Ba2Na2H3F3 (P-4m2): setting the lattice parameter c by pressure

Goal: find the pressure at which Ba2Na2H3F3 (P-4m2) has a lattice parameter c of 7.8875 Å within 0.0300 Å, using PBEsol calculations in VASP 6.6.1. Sampling is restricted to 0, 3, 6 and 12 GPa, with nothing in between.

A first calculation at 0 GPa returns 8.4444 Å. It is known that pressure usually shortens the lattice parameters. With the current value too high, that points to 3 GPa, and the run there gives 8.2261 Å.

Drawing a straight line through the last two points puts the target near 7.7 GPa, so 6 GPa comes next and gives 8.0824 Å. A straight line through the last two runs reaches the target at about 10.1 GPa. The nearest available setting, 12 GPa, gives 7.8727 Å. The target of 7.8875 Å is met within the tolerance, and the search is complete after four runs.